Which biaxial strain in the (0001) plane gives YSc2In2N5 (R3m) a minimum direct gap of 1.189 eV? A deviation of up to 0.010 eV is accepted. The minimum direct gap is calculated with LDA in VASP. Runs are possible only at 0, +0.8, +1.6 and +2.4 %.

Start at 0 %. This gives 0.992 eV.

The result is too low, and the first run sat at the edge of the range. So only one direction is left. Running +1.6 % gives 1.127 eV.

A linear estimate from the last two points gives about +2.33 %. We run the closest available setting, +2.4 %, and get 1.190 eV.

The target is 1.189 eV, and this result lies within the tolerance. We stop here.